**How to pick, from crystals that contain phosphorus, a crystal with a given band gap**

This search asks which of 15 crystals that contain phosphorus reaches a band gap of 1.392 eV, with a tolerance of 0.200 eV. The calculations use PBEsol in VASP and treat the candidates one by one. The structures used here were not relaxed with the same method but had been relaxed beforehand with PBE.

We already know the mean atomic mass for all candidates, and it is listed below.

```
candidate           mean atomic mass (u)
In2SbP (R-3m)                      95.59
Ga6As3P2N (P31m)                   59.92
AlPO4 (P2_1)                       20.33
LiCu2P2 (I4/mmm)                   39.20
ZnCdP4 (F222)                      50.28
ZnGeP2 (I-42d)                     49.99
GaAlP2 (Cm)                        39.66
Al5As2P3 (R3m)                     37.77
CaCuP (P6_3/mmc)                   44.87
Al4SbAsP2 (Cm)                     45.82
Al5Sb2P3 (R3m)                     47.14
Sc2P3H3O9 (P6_3/m)                 19.40
Ga2PN (P3m1)                       46.11
TaNbP2 (Imm2)                      83.95
K2NaAlAsP (Ima2)                   39.01
```

Earlier work on crystals that contain phosphorus shows a trend that helps here, since a higher mean atomic mass tends to come with a smaller band gap. Following this trend, we can pick the next candidate more sensibly.

A first calculation for ZnCdP4 gives 0.708 eV. The result is too low. Following our rule, we turn to GaAlP2, which has a lower mean atomic mass of 39.66 u, and obtain 1.492 eV. This crystal therefore meets the target of 1.392 eV within the tolerance, and the search stops after two runs.